This section finds, by MACE-MPA-0 calculations in MACE, the thickness of a film with (0001) faces at which the mean nearest-neighbour distance of AlGaO3 (R-3) comes within 0.0020 Å of 1.8831 Å. Calculations are available only at 4.5, 8.9, 13.4 and 17.9 Å.

An initial calculation at 13.4 Å gives 1.8775 Å. The value falls short of the target. One run does not show which way to go, so the next is at 17.9 Å, giving 1.8820 Å. This satisfies the tolerance for the target value 1.8831 Å, and the search ends after two runs.